## Biaxial strain in the (0001) plane as a means of fixing the volume per atom of Li2TaNbO6 (R3)

This experiment determines, with PET-MAD-S 1.6 in UPET, the biaxial strain in the (0001) plane at which Li2TaNbO6 (R3) has a volume per atom within 0.020 Å³ of 10.671 Å³. No setting other than -1.6, -0.8, 0, +0.8 and +1.6 % can be used in the runs.

Run 1, at 0 %, gives 10.497 Å³.

At this stage the result is too low, and stretching a crystal usually gives it more volume. Setting +1.6 % is therefore run next. It gives 10.747 Å³.

Drawing a straight line through the two latest results puts the target near +1.11 %, so the next run is at +0.8 %. It gives 10.625 Å³.

Settings +0.8 % and +1.6 % are neighbours, and the target of 10.671 Å³ lies between their results. Neither result is acceptable. The closest is that for +0.8 %, namely 10.625 Å³, and linear interpolation between the two suggests the target would be met at about +1.10 %.